The question here concerns Ge3SnTeSe3 (Pm): for what biaxial strain in the (001) plane is its minimum direct gap equal to 0.878 eV, within 0.005 eV? I address it with r2SCAN+rVV10, as implemented in VASP. Calculations are available only at the following settings: -1.2, 0, +1.2 and +2.4 %.

At +1.2 %, the starting point, the result is 0.833 eV.

That is too low, but from one point alone I cannot tell which direction raises it. I therefore tried 0 % and obtained 0.795 eV.

A straight line through the last two runs reaches the target at about +2.6 %. The nearest available setting is +2.4 %, and there I obtain 0.876 eV.

This lies within the tolerance of the target, so I end the search here, after three runs.